Let's find which biaxial strain in the (001) plane brings the maximum atomic spin moment of La4Ni3O8 (I4/mmm) to 0.556 μB, within 0.004 μB. The calculations use PBE in VASP 6.6.1. We can only run the calculation at a fixed set of settings, namely -1, 0, +1 and +2 %.

So first we try 0 %. That gives 0.533 μB. That's too low, but one run doesn't tell us which way to go, so we try -1 % next. It gives 0.509 μB. A linear estimate from the last two points puts the target near +1.0 %. So we go to +1 %, the closest available setting, and get 0.555 μB. So the result falls within the tolerance, and the search is finished after three runs.

The table below gathers the runs we just walked through, listed in the order they were done.

| strain (%) | max. spin moment of an atom (μB) |
|---|---|
| 0 | 0.533 |
| -1 | 0.509 |
| 1 | 0.555 |